Dependence of the electron mean free path at 300 K of Al3Ni2 (P-3m1) on pressure

For Al3Ni2 (P-3m1), the pressure is sought at which the electron mean free path at 300 K comes to 29.07 nm, with a tolerance of 0.20 nm. The runs are PBEsol calculations performed in the unnamed plane-wave code. Within the present scheme, calculations are possible exclusively at 0, 2, 4 and 6 GPa.

At 4 GPa, the first calculation yields 30.20 nm. This exceeds the target. To establish which way the value changes, a second run is made at 2 GPa, with the result 29.44 nm. The last step was in the correct direction but too small. A further step to 0 GPa yields 28.65 nm. The target, 29.07 nm, lies between the results for 0 GPa and 2 GPa, which are neighbouring settings, but neither result is within the tolerance. The closest is 2 GPa, with 29.44 nm. A linear interpolation between the two results reaches the target at about 1.1 GPa.